**Finding the pressure that gives a target change in volume per atom for Be (hcp)**

Question: at what pressure does the change in volume per atom of Be (hcp) reach -3.31 %, within 0.20 %? I answered this with PET-OMAD-S calculations in UPET 0.3.1. There are no runs outside 1.5, 3, 4.5 and 6 GPa, so intermediate settings cannot be checked.

First run, at 1.5 GPa: -1.21 %.

Too high at the extreme setting means the remaining settings are all on one side. The next run uses 4.5 GPa and returns -3.33 %.

This meets the target within the tolerance. Total: two runs.

Interpolated between the runs, -3.31 % exactly corresponds to about 4.47 GPa.